# Matching a target effective hole mass among crystals of four elements

The question was which of 16 crystals of four elements had an effective hole mass of 2.406 mₑ, within 0.200 mₑ. The effective hole mass was calculated for one candidate at a time with AM05 in SIESTA. All crystals were taken in structures that had already been relaxed with r2SCAN. Below, each candidate is listed with its minimum direct gap, taken from earlier calculations.

| candidate | structure | minimum direct gap (eV) |
|---|---|---|
| Ti2Pt2SiGe | R3m | 1.2 |
| Ba3SrTa2O9 | P6_3/mmc | 3.8 |
| Ba2MgGe2O7 | P-42_1m | 3.9 |
| Sr2TaInO6 | P4/mmm | 2.3 |
| HfSi2GeO8 | P3m1 | 4.6 |
| SrTiBi2O6 | R32 | 0.8 |
| SrTiAl2O6 | R32 | 2.0 |
| LiLaNb2O7 | I-4m2 | 1.7 |
| BaHfAs2O8 | P-3m1 | 3.9 |
| Mg2GeSnO6 | Cc | 2.3 |
| Ba2ZrTiO6 | P4/mmm | 2.3 |
| Ba2TiSnO6 | P4/mmm | 2.8 |
| Ba3CaTa2O9 | P6_3/mmc | 3.6 |
| AlGaIn3P5 | Imm2 | 1.2 |
| AlInAg2Te4 | I-4 | 0.7 |
| Sr2NbAlO6 | P4/mmm | 1.0 |

Among crystals of four elements, a larger minimum direct gap had mostly gone with a larger effective hole mass in earlier results. The choice was guided by this.

The first candidate was Ba2TiSnO6, whose effective hole mass came out as 1.080 mₑ. Too low. The search moved to a larger minimum direct gap and chose Ba3SrTa2O9, at 3.8 eV, which gave 2.422 mₑ. With this result the crystal sought was found, and no further candidates were calculated.